The target is an effective hole mass of 0.90 mₑ, with a tolerance of 0.04 mₑ. There are 12 crystals that contain iodine to choose from. Each effective hole mass comes from a GLLB-SC calculation in GPAW. Before these calculations, all structures had been relaxed with r2SCAN. Each candidate has a known minimum direct gap from previous calculations. The table shows these values.

| candidate | minimum direct gap (eV) |
|---|---|
| CuI (zinc blende) | 2.6 |
| KI (rock salt) | 7.3 |
| SrI2 (fluorite) | 5.6 |
| Cd4Bi6ICl (C2) | 0.8 |
| TlGeI3 (R3m) | 1.6 |
| LiI (rock salt) | 7.1 |
| KI (CsCl type) | 6.7 |
| CsI (CsCl type) | 7.0 |
| RbI (CsCl type) | 6.7 |
| Cu4I3Cl (P-43m) | 2.4 |
| CsPbI3 (cubic perovskite) | 2.4 |
| Cu4ICl3 (P-43m) | 2.3 |

The choice of candidate relies on earlier results for crystals that contain iodine. In those results, the effective hole mass is mostly larger where the minimum direct gap is larger. First, SrI2 is calculated. It gives 0.69 mₑ. This lies below the target. Next is CsI, whose minimum direct gap is larger, at 7.0 eV. Its result is 1.13 mₑ. The value exceeds the target. The search moves to a smaller minimum direct gap. KI (CsCl type) has 6.7 eV and gives 0.93 mₑ. This crystal is the one that was searched for.